At what biaxial strain in the (001) plane does Li2S (antifluorite) reach a birefringence of 0.007, to within 0.001? To find out, we run AM05 calculations in VASP at several settings. The settings available for a run are -2, -1, 0, +1 and +2 %, and nothing in between.

Our first setting is 0 %, which gives 0.000. That is too low, and one run does not tell us which way to go, so we try +1 % next. It gives -0.003. The last two results, joined by a straight line, point to about -2.3 %. Running at the nearest available setting, -2 %, gives 0.006. The result falls within the tolerance, which completes the search.